### Dependence of the lattice parameter c of Al5Cu3 (Pmm2) on share of Al replaced by Ga

At which share of Al replaced by Ga does Al5Cu3 (Pmm2) attain a lattice parameter c of 5.3363 Å, to within 0.0020 Å? This was determined from PET-MAD-S 1.6 calculations performed with UPET 0.3.1. Calculations are available only at the following settings: 0, 5, 10 and 20 %.

The first run, at 5 %, gives 5.3414 Å. This lies above the target. A second run at 10 %, needed to determine the direction of change, yields 5.3303 Å. Although the target of 5.3363 Å is bracketed by the results at the adjacent settings 5 % and 10 %, neither result lies within the tolerance. Of the two, 5 % comes closest, giving 5.3414 Å. Interpolating linearly between them places the target near 7.3 %.